**Sr2HfRuO6 (I4/m): finding the right biaxial strain in the (001) plane for a target mean nearest-neighbour distance**

So for Sr2HfRuO6 (I4/m), we're looking for the biaxial strain in the (001) plane where the mean nearest-neighbour distance comes out at 2.0969 Å, within 0.0008 Å. The runs are PBEsol, done in the unnamed plane-wave code. We can't pick any setting we like. We can run at -1.5, -1, -0.5 and 0 %, and only there.

First run: 0 %. Result: 2.1077 Å. The last value was too high. We know stretching a crystal usually moves its atoms apart. That tells us the side to search. -1 % is next, and it gives 2.0973 Å. That is inside the tolerance. We end the search after two runs.